Goal: a degree of spin polarisation near the Fermi level of 69.59 %, within 3.00 %. Candidates: 14 crystals of space group Fm-3m. Method: PBE in SIESTA, one candidate per run. The geometries used here were relaxed with another method, PBEsol.

Each candidate's mean atomic mass is known in advance. It is given below.

```
candidate	mean atomic mass (u)
Ba2NiMoSe6	90
Sr2CoMoO6	43
MnFeNi6	58
Sr2FeWO6	51
K2LiMnF6	25
Ag6Mo	106
Cd2MoSiO6	44
Ba2SrIrO6	65
Fe3Pd	68
GaFe3	59
FeNi6Pt	75
FeCoNi6	58
Sr2FeSeO6	41
BaSrCr2O6	42
```

Earlier results for crystals of space group Fm-3m show that a higher mean atomic mass mostly goes with a lower degree of spin polarisation near the Fermi level. We use this to choose.

The calculation for Sr2FeWO6 comes first. It gives a degree of spin polarisation near the Fermi level of 100.00 %. Above the target. The next candidate, Fe3Pd, has a higher mean atomic mass of 68 u. It gives 70.51 %. This is the crystal we were looking for.